The strain along [010] under uniaxial stress at which the mean nearest-neighbour distance of GaIn2Te2Se (Immm) equals 2.9304 Å, to within 0.0010 Å, is found by calculations in VASP with r2SCAN. The set of settings for which results can be obtained is limited to -3, -1.5, 0, +1.5 and +3 %.

First run: 0 %, result 2.9232 Å. The value is too low, and the direction is not yet known. A second run at +1.5 % gives 2.9157 Å.

From the last two runs, a straight line puts the target near -1.4 %. Taking the closest setting, -1.5 %, gives 2.9304 Å. The tolerance is met, so no further run is needed.